Goal: a volume per atom of 18.162 Å³ (tolerance 0.200 Å³) for As3Se2S (P-3m1), by adjusting the pressure. Method: LDA in SIESTA. The available settings are limited to 0, 5, 10, 15 and 20 GPa, and I have no runs at any other value.

Starting point: 0 GPa, result 20.462 Å³.

The last value was too high. Because pressure lowers the volume per atom, I chose 10 GPa for the next run, and it gave 18.244 Å³.

The result lies within the tolerance of the target, so no further runs are needed.